The question is which of the 14 crystals of two elements reaches a minimum direct gap of 2.9 eV within 0.2 eV. Each candidate gets its own calculation with HSE06+D3(BJ) in the unnamed code. For each candidate, the volume per atom is already known from earlier calculations. The values follow.

```
candidate  structure  volume per atom (Å³)
GaSe            C2/m                  23.6
HC2           P2_1/c                   9.5
In2Se3        Cmc2_1                  26.0
V2O5          P2_1/m                  11.1
PdSe2          Fd-3m                  21.6
In2S3         Cmc2_1                  22.9
In2O3         Cmc2_1                  12.1
ZrS3          P2_1/m                  19.8
SnS2            R-3m                  21.8
SiS2       CdI2 type                  17.2
HfO2       CdI2 type                  13.6
HgSe          P3_221                  24.9
ZrO2            R-3m                  13.0
NiO2          P6_3mc                   9.7
```

For crystals of two elements, earlier results link volume per atom and minimum direct gap. A larger volume per atom usually comes with a smaller minimum direct gap. The next candidate is chosen on this basis. First comes PdSe2, with a minimum direct gap of 0.9 eV. The result lies below the target. Next is HfO2, with a smaller volume per atom of 13.6 Å³. It gives 6.6 eV. A straight line through the last two results puts the target at a volume per atom of about 18.8 Å³. Of the candidates left, ZrS3 is closest, at 19.8 Å³. It gives 2.0 eV. Joining the last two results with a straight line gives a target volume per atom of about 18.6 Å³. Next is SiS2, the closest left at 17.2 Å³. It gives 2.9 eV. This is the crystal that was sought. The search ends.